To determine the biaxial strain in the (010) plane at which Pd2TeSe3 (P2_1) attains a volume per atom of 20.910 Å³, within 0.020 Å³, a series of PBEsol calculations was carried out in the unnamed code. Only the settings 0, +0.8, +1.6 and +2.4 % can be examined, as the runs are restricted to these values.

The search begins at 0 %, where the value is 20.419 Å³. It is known that stretching a crystal usually gives it more volume. As the result so far was too low, the search continued with +0.8 %, yielding 20.563 Å³. According to a linear estimate from the last two runs, the target lies near +2.73 %. At +2.4 %, the nearest setting available, the calculation yields 20.903 Å³. This is close enough to the target of 20.910 Å³, and the search ended after three runs.